### Searching crystals that contain silver for a given density

Here's the question. We have 15 crystals that contain silver. Which one has a density of 8.3 g/cm³, within 0.2 g/cm³? We calculate the density with PET-MAD-S 1.6 in UPET, one candidate at a time. What we know going in is the mean atomic mass of every candidate:

\begin{tabular}{lr}
\hline
candidate & mean atomic mass (u) \\
\hline
BaCaAg2Si2 (Pmm2) & 74.89 \\
YAg (Cmcm) & 98.39 \\
Ba2AgClO2 (R-3m) & 75.00 \\
Li2AgF3 (P-3m1) & 29.79 \\
CsKAgSbCl6 (P4/nmm) & 61.43 \\
Mg2AgSb (Heusler) & 69.56 \\
AgSn2As2 (R-3m) & 99.03 \\
LaInAg2 (Heusler) & 117.37 \\
Na4Ag3AuTe2Se2 (Fmm2) & 85.47 \\
In2AgAuI2N2 (C2) & 102.04 \\
Ag4AsBr (R-3m) & 97.72 \\
CuAg3I4 (P-43m) & 111.84 \\
Mg2AlAgS4 (I-4) & 38.96 \\
NbCoAgRh (Pmmm) & 90.65 \\
LiAg3 (P6\_3/mmc) & 82.64 \\
\hline
\end{tabular}

For crystals that contain silver, a higher mean atomic mass mostly goes with a higher density. That is what earlier results show. So it guides our choice.

1. For Mg2AlAgS4, the density is 2.9 g/cm³. That's our starting point.
2. That's below the target. We go for a higher mean atomic mass: CuAg3I4, with 111.84 u. Result: 5.6 g/cm³.
3. Below target. Next is LaInAg2, whose mean atomic mass is higher, at 117.37 u. We get 8.3 g/cm³.

That is close enough to 8.3 g/cm³. We are done after three runs.